The aim is to find, among 13 crystals of three elements, one with a maximum zone-centre phonon frequency without LO shift of 394.3 cm⁻¹, within 20.0 cm⁻¹. Candidates are calculated one after the other with PET-MAD-S 1.6 in UPET.

Previous calculations provide the following mean nearest-neighbour distance for the candidates.

```json
[
  {"candidate": "Hf2TiC3 (Cmmm)", "mean nearest-neighbour distance (Å)": 2.24},
  {"candidate": "YInN2 (P4/nmm)", "mean nearest-neighbour distance (Å)": 2.28},
  {"candidate": "TaAl6W (C2/m)", "mean nearest-neighbour distance (Å)": 2.69},
  {"candidate": "TiCu4Ir (F-43m)", "mean nearest-neighbour distance (Å)": 2.50},
  {"candidate": "WGe2O5 (C2/m)", "mean nearest-neighbour distance (Å)": 1.86},
  {"candidate": "LiPTe2 (R3m)", "mean nearest-neighbour distance (Å)": 2.60},
  {"candidate": "TiTa3C3 (R3m)", "mean nearest-neighbour distance (Å)": 2.17},
  {"candidate": "Hf3CuN4 (Pm-3m)", "mean nearest-neighbour distance (Å)": 2.23},
  {"candidate": "TiWSn4 (Fdd2)", "mean nearest-neighbour distance (Å)": 2.82},
  {"candidate": "NbSiC2 (R3m)", "mean nearest-neighbour distance (Å)": 1.96},
  {"candidate": "ScTiN2 (Pmmn)", "mean nearest-neighbour distance (Å)": 2.14},
  {"candidate": "Mg4TeSe3 (P3m1)", "mean nearest-neighbour distance (Å)": 2.60},
  {"candidate": "Zr2Nb3N5 (R-3m)", "mean nearest-neighbour distance (Å)": 2.23}
]
```

For crystals of three elements, earlier results link a larger mean nearest-neighbour distance to a lower maximum zone-centre phonon frequency without LO shift in most cases. Candidates are chosen with this in mind. The search starts with Zr2Nb3N5, which gives 501.6 cm⁻¹. The value is too high. The candidate YInN2 has a larger mean nearest-neighbour distance, 2.28 Å, and its result is 604.9 cm⁻¹. With YInN2, the value moved away from the target instead of toward it. The mean nearest-neighbour distance is only a rough guide. The search proceeds. Since the value is above the target, the search moves to a larger mean nearest-neighbour distance. LiPTe2, at 2.60 Å, yields 342.1 cm⁻¹. By a linear estimate, the target corresponds to a mean nearest-neighbour distance of about 2.54 Å. Among the remaining crystals, TiCu4Ir at 2.50 Å is closest. It gives 391.1 cm⁻¹. The search ends with this crystal.